The study searches 11 crystals that contain potassium for one with an electronic permittivity of 2.3, within 0.1. We compute the electronic permittivity for one candidate after another, using PBE in VASP 6.6.1.

The following table collects the minimum direct gap of the candidates, taken from earlier calculations.

| candidate | structure | minimum direct gap (eV) |
|---|---|---|
| KLaZr2O6 | P4/mmm | 3.3 |
| CsKF2 | P4/mmm | 5.1 |
| K2O | antifluorite | 2.1 |
| KBH4 | F-43m | 6.4 |
| K2TaNbO6 | Pmm2 | 2.1 |
| K3BrCl2 | Immm | 4.6 |
| KLaHf2O6 | Fm-3m | 2.7 |
| CsKSnH6O6 | R3 | 3.5 |
| K3LiCr2O8 | P-3m1 | 2.8 |
| K2Se | antifluorite | 2.2 |
| K2SiF6 | Fm-3m | 7.2 |

Among crystals that contain potassium, a larger minimum direct gap mostly goes with a lower electronic permittivity, according to earlier results. The search uses this to pick the next candidate.

The search starts with CsKSnH6O6 and yields 2.7. The result exceeds the target. We therefore pick K3BrCl2, whose minimum direct gap is larger at 4.6 eV, and obtain 2.4. This crystal is the one the search looks for, so it ends here.